Among 10 crystals of space group R-3m, we look for a density of 7.1 g/cm³. A deviation of up to 0.2 g/cm³ is accepted. Candidates are calculated one by one with PBEsol, using the unnamed plane-wave code. We already have the mean atomic mass for all candidates. They are listed here.

| candidate | mean atomic mass (u) |
|---|---|
| NbAgN2 | 57 |
| Sc2AsS | 49 |
| ScAgO2 | 46 |
| Mg6CdO7 | 26 |
| CaHfN2 | 62 |
| SrNiF6 | 33 |
| Y4Zn2CuIr | 93 |
| AgSnBi | 145 |
| K4MoPbCl12 | 49 |
| Mg6CuO7 | 23 |

Among crystals of space group R-3m, earlier results link mean atomic mass and density: those with a higher mean atomic mass mostly have a higher density. This helps us pick.

The search begins with Sc2AsS, which gives 4.4 g/cm³. This is too low. So the next crystal should have a higher mean atomic mass. We take Y4Zn2CuIr, with mean atomic mass 93 u. It gives 7.5 g/cm³. This is too high. So the next crystal should have a lower mean atomic mass. We take CaHfN2, with mean atomic mass 62 u. It gives 8.0 g/cm³. CaHfN2 breaks the rule of thumb. Its result moved away from the target. Clearly mean atomic mass is not the only factor. We go on. Since the result is too high, we choose a crystal with a lower mean atomic mass. This is NbAgN2, at 57 u. Its result is 7.2 g/cm³. The result is within the tolerance of the target. We have found the crystal.